Calculations with optB88-vdW in SIESTA were used to find which of 12 crystals that contain phosphorus has a Young's modulus of 190.0 GPa, within 10.0 GPa. We calculated one candidate at a time. The volume per atom of each candidate is known from earlier calculations and is listed below.

```
candidate    structure  volume per atom (Å³)
In2SbP            P3m1                  31.7
Cd2SnPbP4          I-4                  27.5
InP        zinc blende                  26.9
NbP             I4_1md                  16.2
CaCdPF          P4/nmm                  18.6
Y4PN3            Pm-3m                  16.9
BP            P6_3/mmc                  16.4
WP             WC type                  14.9
CdSnP2           I-42d                  26.7
MoP            WC type                  14.8
GaInSbP            R3m                  28.5
GaP           P6_3/mmc                  24.9
```

Among crystals that contain phosphorus, a larger volume per atom mostly goes with a lower Young's modulus, according to earlier results. We use this to guide the search.

1. The first candidate was CaCdPF, with a Young's modulus of 76.5 GPa.
2. The last result fell short of the target. We therefore moved to a smaller volume per atom and calculated MoP (14.8 Å³), obtaining 319.9 GPa.
3. A linear estimate from the last two results places the target near a volume per atom of 16.8 Å³. The closest remaining candidate is Y4PN3 (16.9 Å³), which gave 235.9 GPa.

After three runs, no candidate met the search criterion. The values obtained, together with the selection rule, place the volume per atom of the sought crystal between 16.9 Å³ and 18.6 Å³. No remaining untested crystal has a volume per atom in that range. The nearest value, 235.9 GPa, was obtained for Y4PN3.